## Setting the minimum direct gap of Ti3GeO8 (C2): a search over strain along [100] under uniaxial stress

Target: a minimum direct gap of 3.695 eV for Ti3GeO8 (C2), within 0.006 eV. Variable: strain along [100] under uniaxial stress. Method: PBEsol in GPAW 26.7.0. Runs are available only at -3.6, -2.4, -1.2 and 0 %.

The first run, at 0 %, gives 3.612 eV.

The first run used the setting at one end of the range, and its value came out too low. That leaves only the settings on one side, so -2.4 % is tried next. It gives 3.694 eV. The target is 3.695 eV, and this result is within tolerance. The search ends after two runs.